### The pressure at which Al3B5N8 (Pmm2) reaches a target minimum direct gap

The task is to set the pressure so that the minimum direct gap of Al3B5N8 (Pmm2) is 3.58 eV, give or take 0.01 eV. We use rev-vdW-DF2 calculations in VASP. Only the following settings are possible for the runs: 0, 0.5, 1 and 2 GPa.

We begin with a run at 0 GPa. It gives 3.45 eV. The search started at one end of the range, and the result was too low. That leaves only the settings on one side. I chose 1 GPa for the next run. The result was 3.58 eV. This is within the tolerance of the target, so the search ends.